This page tracks a search for the share of Y replaced by Al that brings the density of YScN2 (C2) to 5.082 g/cm³ within 0.050 g/cm³, with each run done in VASP at the PBE level. The settings open to us are 0, 33.3, 66.7 and 100 %, and no runs are possible in between.

The search begins at 66.7 %, where the value is 4.415 g/cm³. Because the result is too low and the trend is not yet known, a second calculation follows at 100 %, with 4.111 g/cm³. That was the wrong direction. Going back to the other side, at 33.3 %, gives 4.782 g/cm³. The linear estimate from the last two runs is about 3 %. The closest setting we can use is 0 %, which yields 5.103 g/cm³. That is close enough to the target of 5.082 g/cm³, and no further runs are needed.